Goal: find the pressure at which the lattice parameter a of TiPtGe (half-Heusler) reaches 5.7935 Å, within 0.0060 Å. Calculations with PBEsol in VASP 6.6.1. The available settings are 0, 3, 6 and 12 GPa, and no others can be run.

At 6 GPa the result is 5.8535 Å. Current result: too high. Because pressure usually shortens the lattice parameters, 12 GPa is the setting to try next. The run gives 5.7976 Å. Close enough to the target of 5.7935 Å. Search finished.